### Searching crystals of space group P4/nmm for a given density

The task is to find, among 11 crystals of space group P4/nmm, a crystal with a density of 3.46 g/cm³ within 0.10 g/cm³. We use rev-vdW-DF2 in CP2K and treat the candidates one by one.

Before any calculation, we have the mean atomic mass of every candidate, as follows.

```
candidate  mean atomic mass (u)
SrCu2Sb2                     92
SrBrF                        62
BaGeBr4                      88
Cd2SeS                       84
RbLiSe                       57
SrHCl                        41
ZrGeTe                       97
Pb2SeS                      131
SrClF                        47
BaGeCl4                      59
BaGeF4                       48
```

Earlier calculations on crystals of space group P4/nmm reveal a trend: the crystals with a higher mean atomic mass mostly show a higher density as well. The search follows this trend. For SrBrF, our first candidate, the calculation yields 4.70 g/cm³. Too high a value calls for a lower mean atomic mass. With 41 u, SrHCl fits, and its calculation yields 3.51 g/cm³. The result meets the target of 3.46 g/cm³, so this crystal is the one sought.